The task is to find, among 12 crystals that contain gallium, one with a bulk modulus within 7.00 GPa of 67.64 GPa. Each candidate requires a separate r2SCAN+rVV10 calculation in the unnamed plane-wave code.

The volume per atom of each candidate is known from earlier calculations and is listed below.

| candidate | structure | volume per atom (Å³) |
|---|---|---|
| AlGaPN | P3m1 | 15.394 |
| Al2GaAs3 | Cmc2_1 | 22.659 |
| Ga2Te2S | Cc | 28.686 |
| ScAlGa2O6 | P-6m2 | 10.484 |
| AlGaBi2 | P-4m2 | 31.738 |
| Ga2CoS4 | P-3m1 | 18.989 |
| GaInSe2 | P6_3mc | 26.971 |
| Ga2CuS4 | P-3m1 | 19.555 |
| AlGa5N6 | P3m1 | 11.148 |
| GaIn3Se3S | P3m1 | 27.415 |
| GaN | P-6m2 | 13.140 |
| GaAlN2 | P-4m2 | 10.838 |

Among crystals that contain gallium, a larger volume per atom has in earlier results mostly gone with a lower bulk modulus. The choice of candidates follows this rule.

The first candidate is GaInSe2, with a bulk modulus of 29.31 GPa. The result falls short of the target. The next candidate has a smaller volume per atom: Ga2CuS4 (19.555 Å³), giving 44.81 GPa. The value is below the target, which calls for a smaller volume per atom. AlGaPN, at 15.394 Å³, gives 116.98 GPa. From a straight line through the two latest results, the volume per atom sought is about 18.239 Å³, so Ga2CoS4, whose volume per atom of 18.989 Å³ is nearest among those remaining, is calculated next. It gives 46.53 GPa. No untried candidate has a volume per atom in the interval from 15.394 Å³ to 18.989 Å³, which is where the results and the search rule put the wanted crystal. The search therefore stops here, after four runs. Of the crystals computed, Ga2CoS4 came closest, with 46.53 GPa.